The question is which of 15 films with (11-20) faces reaches an electron affinity of 3.1 eV, to within 0.1 eV. Each candidate is calculated in turn using HSE06 in the unnamed plane-wave code. The crystal structures had been relaxed with r2SCAN before these calculations.

The table below lists the band gap of every candidate, taken from earlier calculations.

| candidate | crystal structure | film | band gap (eV) |
|---|---|---|---|
| Si2GeSn(11-20) | R3m | 4.1 Å, H-capped | 2.7 |
| MgZn2N2(11-20) | P-3m1 | 9.9 Å | 1.5 |
| KYS2(11-20) | R-3m | 8.1 Å | 3.5 |
| Si5C3(11-20) | P3m1 | 6.3 Å | 0.2 |
| SrCaCu2P2(11-20) | P-3m1 | 6.0 Å | 1.1 |
| Ga2In3As3P2(11-20) | R3m | 6.2 Å | 1.0 |
| In4CdSb4S(11-20) | R3m | 9.1 Å | 1.5 |
| LaYO3(11-20) | P-3m1 | 7.5 Å | 3.9 |
| Zn3Hg2SeS4(11-20) | R3m | 5.9 Å | 2.6 |
| NaCoO2(11-20) | R-3m | 5.8 Å | 2.6 |
| AlInP2(11-20) | R3m | 8.0 Å | 2.1 |
| Sc2BiP(11-20) | P6_3/mmc | 5.7 Å | 0.3 |
| WO3(11-20) | P6/mmm | 12.4 Å | 1.9 |
| HgGeS(11-20) | P3m1 | 5.3 Å | 1.7 |
| GaAlN2(11-20) | R3m | 7.8 Å | 3.1 |

The choice was guided by earlier results for films with (11-20) faces, among which those with a larger band gap mostly have a smaller electron affinity.

The first calculation, for Zn3Hg2SeS4(11-20), gives 3.8 eV. The result is above the target, so we choose a crystal with a larger band gap, namely GaAlN2(11-20) (3.1 eV). It gives 3.1 eV. The search stopped here, since this crystal gives the required value within the tolerance.